We sought, among 11 crystals that contain europium, a crystal with a maximum atomic spin moment of 6.496 μB, within 0.005 μB. The maximum atomic spin moment was calculated for one candidate at a time with PBE in VASP. Earlier calculations provide the mean nearest-neighbour distance for every candidate. These values are collected in the following table.

```
candidate           mean nearest-neighbour distance (Å)
BaEuHfTiO6 (F-43m)                                 2.18
EuZn2AsP (P3m1)                                    2.60
Eu2HgBi (Heusler)                                  3.44
EuNi2As2 (I4/mmm)                                  2.54
EuZnS2 (R-3m)                                      2.70
EuPdPtAs2 (P4/nmm)                                 2.67
EuZn2Ge2 (I4/mmm)                                  2.71
EuCd2SbAs (P-3m1)                                  2.91
EuCuO2 (R-3m)                                      1.95
EuFe2AsP (I4mm)                                    2.41
EuZn2SeC (P3m1)                                    2.33
```

For crystals that contain europium, earlier calculations indicate that the maximum atomic spin moment is mostly larger where the mean nearest-neighbour distance is larger. This relation informed the order in which candidates were examined.

Starting with EuZnS2, the calculated maximum atomic spin moment is 6.594 μB. As the result exceeds the target, we turned to EuFe2AsP, whose mean nearest-neighbour distance is smaller (2.41 Å). The calculated value is 6.491 μB. The search thus ends with this crystal, whose value agrees with the target of 6.496 μB within the tolerance.